The question is at which biaxial strain in the (010) plane the volume per atom of Ca3MgF8 (Cmmm) comes to 12.10 Å³ to within 0.03 Å³. It is answered by calculations with PET-MAD-S 1.6+D3(BJ) in UPET. Only the settings -3, -2, -1 and 0 % are available for the calculations.

Run 1, at 0 %, gives 12.45 Å³.
At this stage the result is too high, and stretching a crystal usually gives it more volume. Setting -1 % is therefore run next. It gives 12.27 Å³.
On a linear estimate the target lies at about -1.9 %. Of the settings available, -2 % is nearest. It gives 12.09 Å³.
The value is within the tolerance, which ends the search after three runs.